### The electron affinity of films that contain oxygen and the choice of a crystal

The search covers 9 films that contain oxygen, with an electron affinity of 4.5 eV, within 0.1 eV, as the aim. One candidate at a time is calculated with WC in SIESTA 5.4.2. The crystal structures had been relaxed beforehand with PBE.

The table below lists the band gap of every candidate, taken from earlier calculations.

```
candidate         crystal structure    film  band gap (eV)
ZnSnO3(0001)                    R-3   9.5 Å          1.944
ZrHfO4(010)                    Cmmm  13.8 Å          3.373
TiO2(001)                      Pnma   9.1 Å          2.399
MgZn2HgO4(11-20)               P3m1   5.0 Å          1.264
HgSnCO(11-20)                   R3m  14.5 Å          0.244
ZrO2(100)                  P4_2/nmc   3.6 Å          3.559
CrO2(001)                  P4_2/mnm   5.8 Å          0.600
KCaCO3F(11-20)                P-6m2  10.3 Å          4.371
Mg2ZnCdO4(010)                   Cm   8.4 Å          1.634
```

Since earlier results for films that contain oxygen mostly pair a larger band gap with a smaller electron affinity, the search is steered accordingly.

1. The calculation for CrO2(001), taken first, yields 5.7 eV.
2. Too high. Moving to a larger band gap, the next candidate is ZnSnO3(0001) (1.944 eV), which gives 4.8 eV.
3. A linear estimate from the last two results places the target near a band gap of 2.392 eV. The closest remaining candidate is TiO2(001) (2.399 eV), which gives 3.9 eV.

The results so far, together with the rule that guided the search, place the band gap of the wanted crystal between 1.944 eV and 2.399 eV, yet no untried candidate falls in that interval. The closest result, 4.8 eV, belongs to ZnSnO3(0001), and the search ends here after three runs.